Which of 12 crystals of two elements has a maximum zone-centre phonon frequency without LO shift of 85 cm⁻¹, within 10 cm⁻¹? The maximum zone-centre phonon frequency without LO shift is calculated with PBE in the unnamed plane-wave code, one candidate at a time.

The table below gives the mean nearest-neighbour distance of every candidate. These values come from earlier calculations.

```
candidate  structure  mean nearest-neighbour distance (Å)
In2S3            R-3                                2.618
Zn3P2       P4_2/nmc                                2.365
Fe3Ni2          Fmmm                                2.442
AgCl       rock salt                                2.806
HfS2        P4_2/nmc                                2.533
FeSi           P2_13                                2.275
Ge3Sn          P-6m2                                2.542
BaTe       rock salt                                3.532
SiGe2          P-3m1                                2.427
CaSe       rock salt                                2.979
RbCl       rock salt                                3.350
Ta5O12            C2                                1.882
```

Earlier work on crystals of two elements shows a trend. A larger mean nearest-neighbour distance mostly comes with a lower maximum zone-centre phonon frequency without LO shift. The next candidate is chosen with this in mind.

We start with FeSi. The calculated maximum zone-centre phonon frequency without LO shift is 462 cm⁻¹. Since the result is too high, CaSe comes next. Its mean nearest-neighbour distance of 2.979 Å is larger. The calculation gives 169 cm⁻¹. A linear estimate from the last two results points to a mean nearest-neighbour distance near 3.181 Å. The closest remaining candidate is RbCl (3.350 Å). Its result is 102 cm⁻¹. The last two results define a straight line. It meets the target at a mean nearest-neighbour distance of about 3.444 Å. BaTe, at 3.532 Å, is nearest among those left. It yields 88 cm⁻¹. This is the answer. BaTe reaches 88 cm⁻¹ and meets the target after four runs.